At what biaxial strain in the (0001) plane does MgZnO2 (R-3m) reach a maximum zone-centre phonon frequency without LO shift of 513 cm⁻¹, to within 2 cm⁻¹? To find out, we run PBEsol calculations in VASP 6.6.1 at several settings. The set of settings that can be run is fixed to -2.4, -1.2, 0, +1.2 and +2.4 %.

Our first setting is 0 %, which gives 535 cm⁻¹.

We are above the target, but one run does not give us a slope. At +2.4 %, the next run gives 513 cm⁻¹.

Since the value is within the tolerance, the workflow stops at this point.